We want the biaxial strain in the (001) plane at which GaIn3TeSe3 (Pm) has a band gap of 0.54 eV, to within 0.02 eV. The runs below use PBEsol+D3 in SIESTA 5.4.2. Keep in mind that the geometries come from an earlier relaxation with r2SCAN+D3(BJ). Only the settings -2.25, -1.5, -0.75 and 0 % can be used here, so any value in between has to be judged from these runs.

Starting at 0 %, we obtain 0.27 eV. We began at the edge of the range of settings, and the value fell short. The search can only continue on the remaining side, and the next candidate is -0.75 %, giving 0.39 eV.

A linear estimate from the last two runs puts the target near -1.69 %. We run at -1.5 %, the closest available setting, and get 0.53 eV. That meets the target within the tolerance, which ends the search after three runs.